## Finding a suitable minimum direct gap among crystals that contain germanium

This page records a search among 11 crystals that contain germanium for a minimum direct gap of 5.8 eV (tolerance 0.2 eV). Each candidate was calculated individually with HSE06 as implemented in the unnamed code. All calculations start from structures relaxed with PBEsol.

For every candidate, the mean atomic mass is known beforehand and given below.

| candidate | structure | mean atomic mass (u) |
|---|---|---|
| GeC3O8 | C2 | 19.72 |
| Cs2Ag2SiGeO6 | C2 | 56.52 |
| SrTi2GeO6 | P4/mmm | 35.20 |
| HfTi2GeO8 | Pm | 39.57 |
| Si3Ge | Cm | 39.22 |
| Hf2CoCuGe2 | R3m | 104.12 |
| Si2GeO6 | C2 | 24.98 |
| HfSi2GeO8 | Pm | 36.27 |
| Si2GeN4 | P2_1/m | 26.40 |
| Si7Ge | Pmm2 | 33.65 |
| SiGeO4 | Pmmm | 27.45 |

In earlier results for crystals that contain germanium, crystals with a higher mean atomic mass have mostly shown a smaller minimum direct gap. This observation is used to choose among the candidates.

For Si3Ge, the first candidate, the calculated minimum direct gap is 1.2 eV. To raise the result, a candidate with a lower mean atomic mass is needed. GeC3O8, at 19.72 u, gives 6.3 eV. The last two results define a straight line. It reaches the target at a mean atomic mass of about 21.63 u. Among those left, Si2GeO6 is closest, at 24.98 u, and gives 6.9 eV. Against the rule of thumb, Si2GeO6 takes the result further from the target. This indicates that the mean atomic mass does not account for everything, and the search is continued. As the result exceeds the target, the search moves to a higher mean atomic mass. The next candidate, HfSi2GeO8 (36.27 u), yields 5.8 eV. This crystal meets the target within the tolerance and is the one sought.